# Finding a chosen mean nearest-neighbour distance among crystals of three elements

Target: a mean nearest-neighbour distance of 2.076 Å, within 0.030 Å, for one of 13 crystals of three elements. Calculations are done one at a time with optB88-vdW in SIESTA 5.4.2.

The mean atomic mass, already known, is listed for each candidate:

```
candidate  structure  mean atomic mass (u)
TaSbBr8         P2/m                  94.2
KNbO3            R-3                  36.0
Li2AuSn        F-43m                  82.4
TiMnCo2      Heusler                  55.2
GaCuSe2        I-42d                  72.8
Pt2SiGe       P2_1/m                 122.7
W2Se3S        Pmn2_1                 106.1
ZrHf3O8        P-4m2                  62.9
Zn5Se2S3         R3m                  58.1
NbSiC2        P6_3mc                  36.3
Ag2Pd3Sn        C2/m                 109.0
Sn4Se3S         Pmm2                  93.0
Cd4Se3S         Pmm2                  89.8
```

Among crystals of three elements, a higher mean atomic mass mostly goes with a larger mean nearest-neighbour distance, according to earlier results. The choice follows this. Starting with Li2AuSn, the mean nearest-neighbour distance comes out at 2.844 Å. To bring the value down, KNbO3 is chosen (mean atomic mass 36.0 u, lower). Result: 2.065 Å. It meets the target of 2.076 Å. This is the crystal sought.